Question: at which strain along [11-20] under uniaxial stress does the uniaxial stress of GeSn (wurtzite) reach -1.2 GPa, within 0.1 GPa? Calculations with PET-OMat-S in UPET 0.3.1 answer it. The set of possible settings is fixed. It consists of -1.6, -0.8, +0.8 and +1.6 %.

Start at +1.6 %. Result: 1.0 GPa.

Because more stretching needs more tensile stress and the current value is too high, the next setting to try is +0.8 %. This yields 0.5 GPa.

The last two runs define a straight line. It hits the target near -1.92 %. The run at -1.6 %, the nearest setting, gives -1.2 GPa.

That meets the tolerance, and the search stops after three runs.